Search for the pressure at which Sr2ZnPdSi6 (Cm) reaches a set lattice parameter b

Aim: the pressure that brings the lattice parameter b of Sr2ZnPdSi6 (Cm) to 4.1849 Å, within 0.0100 Å. Method: PET-OMat-S in UPET. The protocol allows runs at 0, 5, 10, 15 and 20 GPa and at no other settings.

Run 1 is at 0 GPa. It gives 4.4203 Å. The last run left the value too high. Given that pressure usually shortens the lattice parameters, the next setting should be 5 GPa. With it I get 4.3257 Å.

The value moved toward the target without reaching it, so I continue to 10 GPa. It gives 4.2491 Å. Drawing a straight line through the last two runs puts the target at roughly 14.2 GPa. I take 15 GPa, the nearest available, and get 4.1883 Å. The result lies within the tolerance. I end the search after four runs.